# Looking through crystals of space group Pm-3m for the right transverse speed of sound

Here is how I searched 10 crystals of space group Pm-3m for a transverse speed of sound of 4.8 km/s, to within 0.1 km/s. Each candidate was calculated separately with PET-OMAD-S in UPET. These are the candidates, each with its known mean atomic mass:

| candidate | mean atomic mass (u) |
|---|---|
| Sc4Sb3P | 72 |
| Y4Sb3P | 94 |
| ScAl3N4 | 23 |
| La3AlN | 92 |
| Y4PS3 | 60 |
| Ba3PbF8 | 64 |
| Ti3TaC4 | 47 |
| Lu3TiH8 | 48 |
| Na8SO3 | 22 |
| Ba3PbTe4 | 141 |

I chose with one rule in mind: for crystals of space group Pm-3m, earlier results show the mean atomic mass and the transverse speed of sound mostly move in opposite directions, so a higher mean atomic mass points to a lower transverse speed of sound.

The first candidate was La3AlN. Its transverse speed of sound is 2.3 km/s.

Too low. Next I took ScAl3N4, whose mean atomic mass is lower (23 u), and got 6.9 km/s.

That was too high. I tried Sc4Sb3P next, with a mean atomic mass of 72 u, which is higher, and found 2.7 km/s.

A linear estimate from the two latest results gives a mean atomic mass near 48 u. I picked Lu3TiH8, whose mean atomic mass of 48 u is closest, and found 2.8 km/s.

As the last result was too low, the search moved to a lower mean atomic mass and took Ti3TaC4 (47 u), giving 4.8 km/s.

So this one fits, and I did not need to look further.